Which of the crystals that contain lead has the wanted transverse speed of sound

Which of 12 crystals that contain lead has a transverse speed of sound of 1.85 km/s, within 0.07 km/s? We calculate the transverse speed of sound one candidate at a time with r2SCAN in VASP 6.6.1.

For each candidate, the table gives the mean nearest-neighbour distance known from earlier calculations.

```
candidate,structure,mean nearest-neighbour distance (Å)
Ba3PbO,Pm-3m,2.9925
BaAlPb,P-6m2,3.0829
SnPb3Se4,Cmmm,3.0549
Si2SnPbO8,Cmmm,1.8426
MoPbO3,cubic perovskite,2.1650
HfPbO3,cubic perovskite,2.2252
SrNb2PbO6,Fm-3m,2.1919
Ca6SnPbO2,Fm-3m,2.6212
PtPb,NiAs type,2.8077
HgPb3Te4,Pm-3m,3.2189
Ca3PbF8,Pm-3m,2.3968
SnPb2S3,P-3m1,2.9496
```

Earlier results on crystals that contain lead guide the search. In that group, crystals whose mean nearest-neighbour distance is larger mostly have a lower transverse speed of sound.

A first calculation for Ca6SnPbO2 yields 3.40 km/s.

Too high, so we turn to a larger mean nearest-neighbour distance and pick HgPb3Te4 (3.2189 Å). The result is 1.58 km/s.

A straight line through the last two results places the target at a mean nearest-neighbour distance of about 3.1302 Å. Among the remaining candidates, BaAlPb comes nearest, with 3.0829 Å, and gives 2.01 km/s.

After three runs, the search stops short of the target of 1.85 km/s. Together, the rule and the results place the mean nearest-neighbour distance between 3.0829 Å and 3.2189 Å, but no untried candidate lies in that interval. BaAlPb comes closest, at 2.01 km/s.